## Matching a desired density within crystals that contain sulfur

To find which of 10 crystals that contain sulfur has a density of 3.3 g/cm³ within 0.1 g/cm³, calculations with PBEsol in VASP 6.6.1 were carried out candidate by candidate. Known values of mean atomic mass for the candidates are given in the table.

```
candidate     structure  mean atomic mass (u)
Sb4Te3S3             Cm                 96.60
Pb4TeSe2S            Cm                143.30
NbCu3S4           P-43m                 51.47
ZrHfTiS6           P3m1                 56.66
Ga2In6Te6SeS         P1                106.56
Zn2Cd2TeS3         Pmmm                 72.42
Cu3S2              P4mm                 50.95
MgCu4SeS4           R3m                 48.57
HfTiS4            P-4m2                 59.10
Mg2Zn2SeS3         P3m1                 44.32
```

Earlier results for crystals that contain sulfur show that those with a higher mean atomic mass mostly have a higher density. This relation was used to guide the choice of candidates.

For Zn2Cd2TeS3, the first candidate, the calculation gave 6.0 g/cm³.

This result is too high, so a candidate with a lower mean atomic mass was taken next: Mg2Zn2SeS3, with a mean atomic mass of 44.32 u. It gave 3.4 g/cm³.

This crystal was therefore identified as the one sought, after two runs.